Among 10 films with (11-20) faces, we look for one with a surface energy of 1.6 J/m² ± 0.1 J/m². Candidates are calculated one by one with PET-OMat-S in UPET.

Table: mean nearest-neighbour distance for each candidate, from earlier calculations.

| candidate | crystal structure | film | mean nearest-neighbour distance (Å) |
|---|---|---|---|
| TaNbCN(11-20) | R3m | 6.3 Å | 2.11 |
| SrAlCdSi2(11-20) | P3m1 | 6.5 Å | 2.61 |
| KYS2(11-20) | R-3m | 10.1 Å | 2.80 |
| Al4C3(11-20) | R-3m | 5.0 Å | 1.95 |
| Cd3TeSe2(11-20) | P3m1 | 8.8 Å | 2.67 |
| ZrHf(11-20) | WC type | 8.0 Å | 3.07 |
| TiWCN(11-20) | P3m1 | 5.8 Å | 2.05 |
| NiPd2IrSi2(11-20) | P3m1 | 7.9 Å | 2.37 |
| CoNiCu(11-20) | P3m1 | 5.0 Å | 2.39 |
| Hg2SeS(11-20) | P3m1 | 8.7 Å | 2.54 |

Earlier results for films with (11-20) faces show that those with a larger mean nearest-neighbour distance mostly have a lower surface energy. This guides the choice.

The search starts with Cd3TeSe2(11-20), which gives 0.2 J/m².

The value falls short of the target, so the choice moves to a smaller mean nearest-neighbour distance. TaNbCN(11-20) (2.11 Å) gives 2.5 J/m².

By a straight line through the last two points, the target lies near a mean nearest-neighbour distance of 2.33 Å. NiPd2IrSi2(11-20), with 2.37 Å, comes closest and gives 1.6 J/m².

The search is over: this is the crystal sought. Total: three runs.